# Which of the crystals of space group P6_3/mmc comes closest to a target density of states near the Fermi level

The question is which of 11 crystals of space group P6_3/mmc has a density of states near the Fermi level of 0.460 states/eV per atom, within 0.010 states/eV per atom. The density of states near the Fermi level is calculated with LDA in SIESTA 5.4.2, one candidate at a time. The crystal structures had been relaxed with PBE before these calculations. The table lists the known mean atomic mass for each candidate.

```json
[
  {"candidate": "AlPbO2", "mean atomic mass (u)": 67},
  {"candidate": "Co2Ge", "mean atomic mass (u)": 63},
  {"candidate": "ZrWN2", "mean atomic mass (u)": 76},
  {"candidate": "Ni2Ge", "mean atomic mass (u)": 63},
  {"candidate": "BaVS3", "mean atomic mass (u)": 57},
  {"candidate": "SrVS3", "mean atomic mass (u)": 47},
  {"candidate": "NbC", "mean atomic mass (u)": 52},
  {"candidate": "GaPbO2", "mean atomic mass (u)": 77},
  {"candidate": "WMoN2", "mean atomic mass (u)": 77},
  {"candidate": "PbBiO2", "mean atomic mass (u)": 112},
  {"candidate": "CrSi", "mean atomic mass (u)": 40}
]
```

Among crystals of space group P6_3/mmc, a higher mean atomic mass mostly goes with a lower density of states near the Fermi level, at least in earlier results. That is a useful guide here.

For AlPbO2, the first candidate, the calculation gives 0.265 states/eV per atom. Since the result is below the target, I picked NbC, with a lower mean atomic mass of 52 u, and got 0.464 states/eV per atom. With that, the search is over, since this crystal meets the target within tolerance.